Searching films with (11-20) faces for a target ionisation energy

We look among 8 films with (11-20) faces for one with an ionisation energy of 5.974 eV, to within 0.090 eV. Each candidate is calculated separately with LDA in SIESTA. Keep in mind that the geometries come from an earlier relaxation with HSE06.

Earlier calculations give the following values of band gap for the candidates:

```
candidate,crystal structure,film,band gap (eV)
MgSnPbSe3(11-20),P3m1,8.3 Å,1.31
Mg3N2(11-20),R-3c,10.8 Å,0.66
RbGaSbH(11-20),P3m1,8.7 Å,1.41
ZnInAsSe(11-20),R3m,16.7 Å,0.80
CuScO2(11-20),R-3m,4.8 Å,2.09
ZnInAsTe(11-20),R3m,8.6 Å,1.10
ZnHgS2(11-20),R3m,4.0 Å,2.20
BaMg2As2(11-20),P-3m1,11.2 Å,0.97
```

Among films with (11-20) faces, a larger band gap has mostly gone with a higher ionisation energy in earlier results, and this guides which candidate to try next.

The calculation for BaMg2As2(11-20), our first candidate, returns 3.835 eV.

The result falls short, so we pick CuScO2(11-20), with a larger band gap of 2.09 eV. Its result is 4.399 eV.

Since the value is too low, the next choice is ZnHgS2(11-20), whose band gap of 2.20 eV is larger. It yields 6.137 eV.

The search ends without a result. Its guiding rule points to a band gap in the range 2.09 eV to 2.20 eV, but the list of untried candidates contains nothing in that range. For reference, the closest value obtained was 6.137 eV, for ZnHgS2(11-20).